Screening crystals of space group P-4m2 for a target heat capacity at 300 K

The aim is to find which of 11 crystals of space group P-4m2 has a heat capacity at 300 K of 21.0 J/(K·mol of atoms), within 0.1 J/(K·mol of atoms). The heat capacity at 300 K is calculated with PET-OMAD-S in UPET 0.3.1, one candidate at a time. The mean atomic mass is already known for each candidate and is listed in the following table.

```
candidate   mean atomic mass (u)
AlGa2InP4                   50.6
GaInAs2                     83.6
Mg2AgPdSb2                  84.4
Al3InSb4                    85.4
Ga2SbP                      73.0
Ge3C                        57.5
Nb2Fe2SbAs                  82.4
GaInN2                      53.1
GaInP2                      61.6
Be2TeSe                     56.1
GaInSb2                    107.0
```

Among crystals of space group P-4m2, a higher mean atomic mass has mostly gone together with a higher heat capacity at 300 K in earlier results, and the search uses this as a guide. The search starts with GaInN2. Its calculated heat capacity at 300 K is 19.0 J/(K·mol of atoms). Since the last result is too low, Ga2SbP is chosen next for its higher mean atomic mass of 73.0 u. The calculation gives 23.1 J/(K·mol of atoms). A straight line through the last two results puts the target at a mean atomic mass of about 62.8 u. Of the crystals left, GaInP2 comes nearest (61.6 u), and it gives 22.4 J/(K·mol of atoms). Since the last result is too high, Be2TeSe is chosen next for its lower mean atomic mass of 56.1 u. The calculation gives 20.4 J/(K·mol of atoms). A straight line through the last two results puts the target at a mean atomic mass of about 57.8 u. Of the candidates left, Ge3C (57.5 u) comes nearest, and it gave 21.0 J/(K·mol of atoms). This is the crystal the search was looking for, so no further candidates need to be checked.